We want to find, among 9 crystals of space group P3m1, one with a bulk modulus of 26.7 GPa, give or take 0.8 GPa. Candidates are calculated one after another with rev-vdW-DF2 in VASP.

Earlier calculations provide the volume per atom for every candidate, shown here.

| candidate | volume per atom (Å³) |
|---|---|
| Ga2TeSe | 27.77 |
| AlGePS | 22.02 |
| GeIBr | 32.39 |
| PtTeO | 16.52 |
| AlSnPS | 24.39 |
| NbPtSe2S2 | 20.46 |
| HfSeS | 23.38 |
| W3MoTe3Se5 | 22.31 |
| AlSiPS | 21.26 |

The choice is guided by earlier results for crystals of space group P3m1, in which candidates with a larger volume per atom mostly have a lower bulk modulus. The search begins with AlSiPS, giving 37.1 GPa. This is above the target, so we move to a crystal with a larger volume per atom, namely HfSeS (23.38 Å³), which gives 36.3 GPa. Since the value is too high, a crystal with a larger volume per atom comes next. That is AlSnPS, at 24.39 Å³, and it yields 32.7 GPa. The last two results, taken on a straight line, reach the target at a volume per atom of approximately 26.07 Å³. The candidate closest to this value is Ga2TeSe (27.77 Å³), for which the result is 26.9 GPa. That makes this the crystal we were after, and the search is complete.